At which pressure does the lattice parameter a of TiAl (P4/mmm) reach 2.7943 Å, within 0.0040 Å? Calculations with PBE in GPAW 26.7.0 are used to find it. Runs are possible at 0, 1.5, 3 and 6 GPa only.

At 0 GPa, the result is 2.8259 Å. The search moves to 1.5 GPa, because the value is too high and pressure usually shortens the lattice parameters. At 1.5 GPa the result is 2.8141 Å. A straight line through the last two runs reaches the target at about 4.0 GPa. The nearest available setting is 3 GPa, which gives 2.8028 Å. Not yet far enough. The search continues to 6 GPa, where the result is 2.7818 Å. No setting meets the tolerance. 3 GPa and 6 GPa are neighbours and bracket the target of 2.7943 Å, but neither result is close enough. The closest is 3 GPa, with 2.8028 Å. Linear interpolation between the two reaches 2.7943 Å at about 4.2 GPa.

The following table gives all runs in the order in which they were carried out.

```
pressure (GPa)	a (Å)
0	2.8259
1.5	2.8141
3	2.8028
6	2.7818
```